We calculate the transverse speed of sound of 8 crystals of three elements one by one with r2SCAN in VASP until one reaches 1.61 km/s within 0.08 km/s.

For all candidates, the mean atomic mass is known in advance, as the following table shows.

| candidate | structure | mean atomic mass (u) |
|---|---|---|
| SiGe2Pb | P-4m2 | 95.14 |
| Hg4TeSe3 | P3m1 | 145.86 |
| TlAgSe | Pnma | 130.41 |
| BaAgAs | P6_3/mmc | 106.71 |
| Ga2AsP | Pmn2_1 | 61.34 |
| BaGeF6 | R-3m | 40.49 |
| AlInO3 | cubic perovskite | 37.96 |
| Cd2TeSe | P3m1 | 107.85 |

Earlier results establish a rule that holds for crystals of three elements: as the mean atomic mass rises, the transverse speed of sound mostly falls. This rule steers the search. We begin with BaAgAs, which gives 2.26 km/s. We continue with TlAgSe, whose mean atomic mass is higher at 130.41 u, because the last result is too high. This yields 1.23 km/s. Since the result is too low, the next candidate has a lower mean atomic mass. We choose Cd2TeSe (107.85 u) and obtain 1.59 km/s. The value lies within the tolerance, so this is the crystal in question and no further candidates need checking.